### Which of the crystals that contain magnesium has the wanted band gap

This search looks among 11 crystals that contain magnesium for a band gap of 1.7 eV, within 0.2 eV, calculating one candidate at a time with r2SCAN in VASP 6.6.1. Relaxation of the structures had been done with PBE+D3(BJ) in advance. Below, the known mean atomic mass is given for each candidate.

| candidate | structure | mean atomic mass (u) |
|---|---|---|
| MgCd2Sn3O6 | P4mm | 58.4 |
| Mg2BrCl3 | Pm | 39.1 |
| Mg2BrCl3 | C2/m | 39.1 |
| MgGeBr6 | R3 | 72.0 |
| MgSn5O6 | P4mm | 59.5 |
| MgIn2Se4 | R-3m | 81.4 |
| MgO | rock salt | 20.2 |
| MgIBr | P3m1 | 77.0 |
| MgCdCl4 | C2/m | 46.4 |
| MgH2O2 | P-3m1 | 11.7 |
| MgSn3O4 | I4mm | 55.6 |

Among crystals that contain magnesium, a higher mean atomic mass has mostly gone with a smaller band gap in earlier results. The search uses this as a guide.

The first candidate is MgIn2Se4, with a band gap of 0.9 eV.

MgGeBr6 follows, as its mean atomic mass of 72.0 u is lower and the last result was too low. The result is 1.7 eV.

This matches the target of 1.7 eV within the tolerance, and after two runs the crystal sought has been found.